### Which of the crystals that contain aluminium has the wanted effective electron mass

There are 8 crystals that contain aluminium to choose from, and the goal is an effective electron mass of 0.382 mₑ within 0.010 mₑ. Candidates are calculated in turn with WC in FLEUR MaX-R8.1. The crystal structures were relaxed with r2SCAN beforehand, and these calculations use those geometries. The minimum direct gap of each candidate is already known from earlier calculations:

```json
[
  {"candidate": "AlP", "structure": "wurtzite", "minimum direct gap (eV)": 2.34},
  {"candidate": "Sr2AlSbO6", "structure": "Fm-3m", "minimum direct gap (eV)": 2.28},
  {"candidate": "ZnAlSbTe", "structure": "R3m", "minimum direct gap (eV)": 1.03},
  {"candidate": "CaAl2C2", "structure": "P-3m1", "minimum direct gap (eV)": 1.81},
  {"candidate": "BeAl2C2", "structure": "P-3m1", "minimum direct gap (eV)": 2.95},
  {"candidate": "AlIn2N3", "structure": "Immm", "minimum direct gap (eV)": 1.10},
  {"candidate": "AlIn3N4", "structure": "R-3m", "minimum direct gap (eV)": 0.81},
  {"candidate": "MgAl2C2", "structure": "P-3m1", "minimum direct gap (eV)": 2.93}
]
```

In earlier results for crystals that contain aluminium, the minimum direct gap and the effective electron mass mostly rise together. A larger minimum direct gap therefore points to a larger effective electron mass, and that guides the choice.

Starting with AlP, the calculated effective electron mass is 0.318 mₑ. Too low. The next candidate is MgAl2C2, whose minimum direct gap is larger at 2.93 eV, and it gives 0.355 mₑ. To bring the value up, the next candidate has a larger minimum direct gap: BeAl2C2 (2.95 eV). The result is 0.376 mₑ. The value is acceptably close to 0.382 mₑ, which makes this crystal the answer.